The search covers 9 crystals that contain bismuth and seeks a volume per atom of 16.494 Å³, within 0.500 Å³. Each step is one MACE-MPA-0 calculation in MACE 0.3.16. The table lists the known mean atomic mass of each candidate.

```
candidate      structure  mean atomic mass (u)
AuPdSn6Bi2            C2                 143.4
Na4BiSb3Se8         R-3m                  81.1
ScAlBi2O6            R-3                  58.6
CuPd3Sn2Bi2         Pmm2                 129.8
Bi4TeSO4          P4/nmm                 106.0
La3TiBi2O9          Cmmm                  68.4
SiBi12O20            I23                  86.5
Al2CdBi2            Cmmm                 116.9
AlGa2InBi2As2         Pm                 106.1
```

For crystals that contain bismuth, a higher mean atomic mass has mostly gone with a larger volume per atom in earlier results, and the choice follows this.

The first candidate is AuPdSn6Bi2. Its volume per atom comes out as 26.599 Å³. Since the value is too high, the next candidate has a lower mean atomic mass: Bi4TeSO4, with 106.0 u. Result: 19.276 Å³. A straight line through the last two results puts the target at a mean atomic mass of about 91.8 u. Of those left, SiBi12O20 (86.5 u) is nearest and gives 16.500 Å³. The search is over: this is the crystal sought. Total: three runs.